At what biaxial strain in the (100) plane does HfTi3O8 (C222) have a minimum direct gap of 2.27 eV, within 0.01 eV? LDA runs in Quantum ESPRESSO 7.5 are used to find out. Before these calculations, all structures had been relaxed with PBEsol. The available settings are -3, -1.5, 0, +1.5 and +3 %, and nothing in between can be run.

Run one: 0 %, giving 2.21 eV. Too low so far. With a single point the direction is unknown, so +1.5 % is tried next, giving 2.25 eV.

Right direction, too short a step. Moving on to +3 % gives 2.28 eV. Here the search ends, since the result is within the tolerance. By interpolation between runs, about +2.50 % would give exactly 2.27 eV.